Calculations with PET-OMAD-S in UPET 0.3.1 were used to find, among 13 crystals that contain magnesium, one whose Debye temperature is 452.4 K, within 10.0 K. One candidate was calculated at a time.

The candidates are listed below together with their mean atomic mass, known from before.

\begin{tabular}{lrr}
\hline
candidate & structure & mean atomic mass (u) \\
\hline
MgZnO2 & Cm & 30.42 \\
Li6MgCl8 & Fm-3m & 23.30 \\
Mg8SiSn3 & Pm-3m & 48.22 \\
Mg3ZnS4 & P-43m & 33.32 \\
YMg2B6 & R-3m & 22.49 \\
MgZnCd8Se10 & Pm & 88.93 \\
Mg2Zn2Te3Se & Fmm2 & 80.14 \\
Mg2Zn3SeS4 & R3m & 45.20 \\
Mg8Si3Sn & Pm-3m & 33.12 \\
Mg2AgAuSb2 & P-4m2 & 99.50 \\
RbMgBi & P4/nmm & 106.25 \\
MgAgSb & half-Heusler & 84.64 \\
Mg2AgPdSb2 & P-4m2 & 84.40 \\
\hline
\end{tabular}

The candidates were chosen with the help of earlier results for crystals that contain magnesium, in which a higher mean atomic mass mostly goes together with a lower Debye temperature.

The first candidate taken was Mg3ZnS4, and its Debye temperature came out as 333.3 K.

Too low a result was obtained, and the next candidate, YMg2B6, was picked for its lower mean atomic mass of 22.49 u. Its result is 889.9 K.

From a straight line through the last two results, a mean atomic mass of about 31.00 u would be needed. MgZnO2, with 30.42 u, is the closest of those left and gave 455.8 K.

This agrees with the target of 452.4 K within the tolerance, and the search was concluded with this crystal. In total, three runs were made.